We have 10 crystals that contain barium and want one with an elastic constant C12 of 25.86 GPa, give or take 3.00 GPa. The elastic constant C12 is calculated with r2SCAN, using VASP 6.6.1, for one crystal at a time. For each candidate, the formation energy is known from previous calculations. We list these values first.

```
candidate         structure  formation energy (eV/atom)
BaAlGa                P-6m2                       −0.44
Ba2HfTiO6             Fm-3m                       −3.60
BaAlPb                P-6m2                       −0.46
BaAgBi             P6_3/mmc                       −0.80
Ba2TiPbO6              P4mm                       −2.67
BaPbO2               P4/mmm                       −1.93
BaWO3      cubic perovskite                       −2.59
Ba2ZrTiO6              P4mm                       −3.51
BaS               rock salt                       −2.43
BaPbO3     cubic perovskite                       −1.93
```

For crystals that contain barium, earlier results give a useful rule: the formation energy and the elastic constant C12 mostly move in opposite directions, so a higher formation energy points to a lower elastic constant C12. We let this guide the search.

We begin with BaPbO2, which gives 70.75 GPa. Too high. We therefore choose BaAlPb, with a higher formation energy of −0.46 eV/atom, and obtain 25.58 GPa. That is within the tolerance, so this crystal is the one we wanted.